The task: find the thickness of a film with (11-20) faces at which AlBAs2 (R3m) has a mean nearest-neighbour distance of 2.10 Å, give or take 0.01 Å. Calculations with SevenNet-l3i5, run in SevenNet 0.13.0, will answer it. In this tutorial, the only settings we can run are 5.6, 9.3, 13 and 16.7 Å.

As a first run, we take 13 Å. This gives 2.18 Å.

This value is above the target, and one point alone does not show the direction to move. A second run at 5.6 Å gives 2.10 Å.

Since this lies within the tolerance, no further runs are needed.